Using PET-MAD-S 1.6 in UPET 0.3.1, I looked for the biaxial strain in the (11-20) plane at which the volume per atom of Zr2HfV2N5 (R-3m) equals 10.72 Å³ to within 0.04 Å³. The settings available to me were limited to 0, +1.5, +3 and +4.5 %.

At 0 %, the result is 10.65 Å³.

So far the value was too low. It is well established that stretching a crystal usually gives it more volume, so the next setting to try was +3 %, and it gave 11.04 Å³.

The target falls somewhere between 0 % and +3 %. At +1.5 %, between the two, I get 10.85 Å³.

No available setting meets the target of 10.72 Å³ within the tolerance. It sits between the results for 0 % and +1.5 %, which are neighbours, and the nearer one is 0 % at 10.65 Å³. Interpolating linearly between the two puts the target at about +0.5 %.

Laid out in one place, and in the order in which they were made, the runs look like this.

| strain (%) | volume per atom (Å³) |
|---|---|
| 0 | 10.65 |
| 3 | 11.04 |
| 1.5 | 10.85 |